### Tuning the density of CdAu (CsCl type) by biaxial strain in the (110) plane

For CdAu (CsCl type), which biaxial strain in the (110) plane gives a density of 13.43 g/cm³ within 0.01 g/cm³? Calculations with r2SCAN in VASP 6.6.1 decide. The admissible settings are -0.5, 0, +0.5 and +1 %, and no others.

The first run is at -0.5 % and gives 13.64 g/cm³. Result so far: too high. Known relation: stretching a crystal usually lowers its density. Next setting accordingly: +0.5 %. Value: 13.50 g/cm³. The last two runs, joined by a straight line, put the target near +1.00 %. Run at +1 %, the closest available: 13.43 g/cm³. This is close enough to the target, and the search ends here after three runs.